Finding a chosen minimum direct gap among crystals of three elements

Here the question is which of 11 crystals of three elements gives a minimum direct gap of 3.4 eV. A deviation of 0.1 eV is allowed. The minimum direct gap is calculated candidate by candidate, using r2SCAN in VASP.

For each candidate, the mean nearest-neighbour distance has already been calculated. The values are collected below.

<table>
<tr><th>candidate</th><th>mean nearest-neighbour distance (Å)</th></tr>
<tr><td>MgZnSe2 (R3m)</td><td>2.483</td></tr>
<tr><td>ScAuGe (half-Heusler)</td><td>2.701</td></tr>
<tr><td>IrSbSe (P2_13)</td><td>2.582</td></tr>
<tr><td>Li2HCl (R-3m)</td><td>2.307</td></tr>
<tr><td>Al5GaN6 (Amm2)</td><td>1.897</td></tr>
<tr><td>Na6BiAs (P4/mmm)</td><td>3.147</td></tr>
<tr><td>Cd3TeS2 (Cmc2_1)</td><td>2.602</td></tr>
<tr><td>K2CdCl4 (I4/mmm)</td><td>2.726</td></tr>
<tr><td>MgZn3O4 (I-42m)</td><td>1.967</td></tr>
<tr><td>Zr2Hf3O10 (I4/mmm)</td><td>2.186</td></tr>
<tr><td>ScGaO3 (Pnma)</td><td>1.987</td></tr>
</table>

Earlier results cover crystals of three elements. In them, the minimum direct gap is mostly smaller where the mean nearest-neighbour distance is larger. This helps decide which candidate to try. The first calculation is for MgZn3O4. It gives a minimum direct gap of 1.8 eV. Too low. The next candidate needs a smaller mean nearest-neighbour distance. That is Al5GaN6, at 1.897 Å. Its result is 3.4 eV. The value lies within the tolerance. The crystal we wanted has been found.